The task is to determine the strain along [010] under uniaxial stress at which the volume per atom of Hg4GeSnSe8 (C2) reaches 29.60 Å³, within 0.04 Å³. This is addressed by calculations with PBE in the unnamed plane-wave code. Calculations are available only at the following settings: 0, +1.2, +2.4 and +3.6 %.

The starting point is 0 %. The result there is 29.17 Å³. At this stage the result is too low. It is known that stretching a crystal usually gives it more volume. The search therefore moves to +1.2 %, where the value is 29.33 Å³.

A straight line through the last two runs reaches the target at about +3.2 %. The nearest available setting is +3.6 %, which gives 29.68 Å³. With the target enclosed by the values at +1.2 % and +3.6 %, the search continues at +2.4 %, which yields 29.50 Å³. Although the results for +2.4 % and +3.6 % enclose the target of 29.60 Å³, neither lies within the tolerance, and no setting between them is available. The closest result is 29.68 Å³, obtained with +3.6 %. A linear estimate puts the required setting at about +3.1 %.